Finding the biaxial strain in the (0001) plane that gives SiC (P6_3mc) a target minimum direct gap

I searched for the biaxial strain in the (0001) plane at which the minimum direct gap of SiC (P6_3mc) comes to 2.949 eV, with a tolerance of 0.010 eV, running PBEsol in VASP. For this I'm restricted to runs at -4.5, -3, -1.5 and 0 %.

My first run was at 0 %, which gives 3.234 eV. With the first run placed at one end of the range of settings and its result too high, all remaining candidates lie on a single side. Among them, -3 % comes next, and it gives 3.075 eV. A linear estimate from the last two runs gives roughly -5.4 %, so the next run was at -4.5 %, the closest I can do, with 2.946 eV. Since this is within the tolerance, I ended the search here.